To find the strain along [110] under uniaxial stress that gives TiRu (CsCl type) a Fermi velocity of 6.96 ×10⁵ m/s (within 0.01 ×10⁵ m/s), I ran a series of PBE calculations in FLEUR. The set of settings is fixed at -2.4, -1.2, 0, +1.2 and +2.4 %, and runs outside that set are not possible.

A first run at 0 % comes out at 7.07 ×10⁵ m/s.

Since the result is too high and a single run cannot tell the direction, I checked -1.2 % as well. The result there is 7.09 ×10⁵ m/s.

The direction was wrong. Going the other way, to +2.4 %, the result is 6.96 ×10⁵ m/s.

That falls within the tolerance around the target, which ends the search.